We sought the strain along [0001] under uniaxial stress at which the volume per atom of Ni2Cu3 (R-3m) reaches 11.68 Å³ within 0.01 Å³, using MACE-MPA-0 calculations in MACE. Calculations are available only at the following settings: 0, +1, +2 and +3 %.

An initial calculation at 0 % yields 11.47 Å³.

Because stretching a crystal usually gives it more volume, a value that is too low indicates on which side the target lies. The next run was therefore made at +2 % and yielded 11.61 Å³.

From a linear estimate based on the last two runs, the target should be reached near +3.0 %. The run at +3 %, the nearest available setting, gives 11.68 Å³.

The tolerance is thus satisfied, and the search terminates after three runs.